For BAs (zinc blende), we look for the share of B replaced by Ga that brings the effective hole mass to 0.23 mₑ, allowing a tolerance of 0.01 mₑ. Each run is a PBE calculation in VASP 6.6.1. We are restricted here to a fixed set of settings, namely 0, 25, 50 and 75 %.

We begin at 75 %, which gives 0.11 mₑ.

Since the first run sat at an extreme setting and gave too low a value, only one direction is left to search. The next run used 50 %. It gave 0.15 mₑ.

That step helped, though not enough, so we continue to 25 %. The result there is 0.20 mₑ.

Fitting a straight line to the last two points, we expect the target at roughly 10 %. The closest available choice, 0 %, yields 0.23 mₑ.

With this, the target of 0.23 mₑ is met within the tolerance, and we stop.